The aim is to find, among 12 crystals of space group I-4m2 that contain carbon, a crystal whose lattice parameter a is 2.9366 Å to within 0.0500 Å. Candidates were calculated one after another using LDA in VASP 6.6.1. For every candidate, the mean atomic mass is known beforehand and given below.

```
candidate  mean atomic mass (u)
TiWC                      81.24
Si2Pb3C                  114.96
Hf4CN                    123.33
TiSi2C3                   23.34
GeSn3C2                   75.46
NbVC                      51.95
Ti4CN                     36.25
VWC                       82.26
WSi2C3                    46.01
WMoC                      97.27
SiC                       20.05
Si2Ge3C                   47.68
```

Earlier results for crystals of space group I-4m2 that contain carbon show that those with a higher mean atomic mass mostly have a larger lattice parameter a. This tendency guides the choice of the next candidate. For GeSn3C2, the first candidate, the calculated lattice parameter a is 3.2660 Å. To lower the result, a candidate with a lower mean atomic mass is needed. Si2Ge3C, at 47.68 u, gives 3.6622 Å. Against the rule of thumb, Si2Ge3C takes the result further from the target. This indicates that the mean atomic mass does not account for everything, and the search is continued. The next candidate is SiC, selected for its lower mean atomic mass of 20.05 u, since the previous value was too high. Its result is 2.9477 Å. The result falls within the tolerance, so this crystal is the one that was looked for, and the search ends after three runs.